To identify which of 10 crystals that contain copper has a mean nearest-neighbour distance of 2.7150 Å, within 0.0300 Å, candidates are calculated singly with vdW-DF-cx in VASP. For every candidate, the mean atomic mass is known in advance, as listed here.

```
candidate   structure  mean atomic mass (u)
Cu3Ge          I4/mmm                    66
NiCu           P4/mmm                    61
ScCu3          I4/mmm                    59
NbCu3Se4        P-43m                    75
CuAg             R-3m                    86
Co3Ni3CuPt      P-4m2                    76
TiCu        CsCl type                    56
MgCu3O4         P-43m                    35
InCuO2           R-3m                    53
Cu3Sn          I4/mmm                    77
```

The choice of candidates follows a trend seen in earlier results for crystals that contain copper, where a higher mean atomic mass mostly goes with a larger mean nearest-neighbour distance.

For MgCu3O4, the first candidate, the mean nearest-neighbour distance comes out as 1.9499 Å.

Too low. Moving to a higher mean atomic mass, the next candidate is NbCu3Se4 (75 u), with a result of 2.4440 Å.

This is below the target, so the next candidate has a higher mean atomic mass: CuAg, with a mean atomic mass of 86 u. It gives 2.6940 Å.

This lies inside the tolerance, which identifies this crystal as the one sought.